For NbRuO4 (Cmmm), I searched for the biaxial strain in the (010) plane that gives an in-plane stress of 2.97 GPa, within 0.70 GPa. The runs used PBEsol in VASP. I can only run it at -1, -0.5, +0.5 and +1 %.

At -0.5 %, the first result is -3.36 GPa.

Right now the value is too low. Since more stretching needs more tensile stress, I moved to +0.5 %. The value there is 3.19 GPa.

That result meets the target within the tolerance. No further runs are needed.

For exactly 2.97 GPa, interpolation between the runs gives about +0.466 %.